For TaSiC2 (P3m1), the biaxial strain in the (0001) plane is sought at which the mean nearest-neighbour distance comes to 1.967 Å within 0.002 Å. The runs use PBEsol in VASP. Calculations are available only at the following settings: -2.4, -1.2, 0, +1.2 and +2.4 %.

At 0 %, the first run yields 1.959 Å. Because stretching a crystal usually moves its atoms apart and the value so far is too low, +2.4 % is the setting to try next. It gives 1.973 Å.

The last two runs, joined by a straight line, meet the target at about +1.4 %. The run at +1.2 %, the nearest available, gives 1.966 Å. With this value inside the tolerance, the search is complete after three runs.

The table lists each of these runs in sequence.

```
strain (%),mean nearest-neighbour distance (Å)
0,1.959
2.4,1.973
1.2,1.966
```